**A target mean nearest-neighbour distance among crystals that contain nickel**

The goal is a mean nearest-neighbour distance of 2.35 Å, with a tolerance of 0.02 Å, among 13 crystals that contain nickel. We work through them one by one with LAK calculations in VASP 6.6.1. What we already know for every candidate is the mean atomic mass, listed here.

\begin{tabular}{lrr}
\hline
candidate & structure & mean atomic mass (u) \\
\hline
NiRu3Si8 & Pm-3m & 49 \\
LiZr2InNi & Cmmm & 73 \\
NiPd2RuGe2 & P-4m2 & 86 \\
Ni3Cu3Sn2 & Amm2 & 76 \\
AlNi3 & Fm-3m & 51 \\
MnNiO2 & P2/m & 36 \\
FeNiSi4 & P4/mmm & 38 \\
AlNi3 & Cu3Au type & 51 \\
LiNiO2 & P4/mmm & 24 \\
Ni2Ir3Si10 & I4/mmm & 65 \\
NiIrAs & P4/nmm & 109 \\
ScNiSb & half-Heusler & 75 \\
YAlNi & P-62m & 58 \\
\hline
\end{tabular}

For crystals that contain nickel, the mean atomic mass and the mean nearest-neighbour distance have mostly risen together in earlier results: a higher mean atomic mass, a larger mean nearest-neighbour distance. That tells us where to look next. The first candidate is Ni2Ir3Si10, which gives 2.40 Å. The result is above the target, so we pick a crystal with a lower mean atomic mass, namely YAlNi at 58 u, and get 2.71 Å. Against what the rule of thumb suggests, YAlNi takes us further from the target, which shows the mean atomic mass isn't the whole story. We're over the target, so the next candidate should have a lower mean atomic mass. LiNiO2 has 24 u, and it comes out at 1.92 Å. The linear estimate says a mean atomic mass of about 43 u. The best match left is FeNiSi4, with 38 u, and it comes out at 2.32 Å. Too low. We go to a higher mean atomic mass and take NiRu3Si8, whose mean atomic mass is 49 u. That gives 2.34 Å. This result falls within the tolerance, which makes this crystal the one being looked for.